# Candidates with a given maximum zone-centre phonon frequency without LO shift from crystals that contain germanium

For 8 crystals that contain germanium, the question is which one has a maximum zone-centre phonon frequency without LO shift of 280 cm⁻¹, give or take 30 cm⁻¹. The maximum zone-centre phonon frequency without LO shift of each candidate is calculated in turn with SevenNet-l3i5 in SevenNet. The following table lists the known mean atomic mass of each candidate.

| candidate | structure | mean atomic mass (u) |
|---|---|---|
| SiGeO4 | C2 | 27.45 |
| Ti3CoPd2Ge3 | Amm2 | 70.36 |
| Ti3GeSnC3 | P4/mmm | 46.37 |
| Si3Ge | Fmm2 | 39.22 |
| CoPtGe2 | Pmc2_1 | 99.82 |
| Si2GeSnO8 | Cmm2 | 31.29 |
| ZnGeH6 | R-3 | 18.01 |
| TaW3Si6Ge2 | C2/m | 87.19 |

Within crystals that contain germanium, earlier results point to a lower maximum zone-centre phonon frequency without LO shift for those with a higher mean atomic mass, in most cases. This serves as a guide in the search.

A first calculation for ZnGeH6 yields a maximum zone-centre phonon frequency without LO shift of 1561 cm⁻¹.

That is too high, so a crystal with a higher mean atomic mass comes next: CoPtGe2, with 99.82 u. It gives 253 cm⁻¹.

The search ends here, since this crystal meets the target of 280 cm⁻¹.